# The band gap across crystals of space group Pmm2 that contain sulfur and the search for a chosen value

Calculations with PBEsol in FLEUR MaX-R8.1 are used to search 9 crystals of space group Pmm2 that contain sulfur for one whose band gap comes to 1.14 eV, allowing a deviation of 0.06 eV, with one candidate calculated at a time. Before these calculations were carried out, the crystal structures had been relaxed with a different method, r2SCAN.

For all candidates the mean atomic mass is known in advance, as the following table shows.

```
candidate	mean atomic mass (u)
AlCuSeS	50
YAgTeS	89
SnPb3Se2S2	120
BeCdSeS	58
TlCuSeS	95
MgCdSeS	62
SnPbTeS	121
ScCuSeS	55
CdHgSeS	106
```

For crystals of space group Pmm2 that contain sulfur, earlier results indicate that a higher mean atomic mass mostly comes with a smaller band gap. This relation is used to direct the search.

The search begins with CdHgSeS, whose band gap comes out as 0.00 eV. The result lies below the target, so the next candidate should have a lower mean atomic mass. This is ScCuSeS, whose mean atomic mass is 55 u, and it yields 1.12 eV. This time the result, 1.12 eV for ScCuSeS, meets the target, and two runs were needed in all.